One at a time, 13 crystals of three elements are calculated with PBEsol in VASP 6.6.1 until one gives an electronic permittivity of 6.2 within 0.2. From earlier calculations, the minimum direct gap of every candidate is already known and is given in the following table.

```
candidate          minimum direct gap (eV)
BaTiO3 (P3m1)                        2.122
Cs2IF (P4/mbm)                       3.163
Ba2HfO4 (I4/mmm)                     3.536
NbAg3S4 (P-43m)                      1.993
NaAgBr2 (P4/mmm)                     2.512
KS3Cl (R3m)                          1.545
Mg2ZnO3 (Pmmm)                       2.568
GeSO3 (P2_1/m)                       3.193
Si5SnN8 (R-3m)                       2.421
LiInS2 (I4_1/amd)                    1.545
HfSiO4 (I4_1/amd)                    5.694
Tl3AsO3 (R3m)                        1.877
CaClF (P4/nmm)                       5.517
```

Earlier results for crystals of three elements indicate that those with a larger minimum direct gap mostly have a lower electronic permittivity, which is used to guide the search. The calculation for CaClF comes first and returns 3.1. Next is Cs2IF, whose minimum direct gap of 3.163 eV is smaller. Its result is 2.9. This departure for Cs2IF shows that minimum direct gap does not fully determine the outcome. We continue with the remaining candidates. A smaller minimum direct gap is needed, and LiInS2 (1.545 eV) is calculated next, returning 7.9. Linear estimation from the latest pair suggests a minimum direct gap near 2.095 eV, so BaTiO3 (2.122 eV) is next, yielding 6.3. Since this agrees with the target of 6.2, the search ends with this crystal.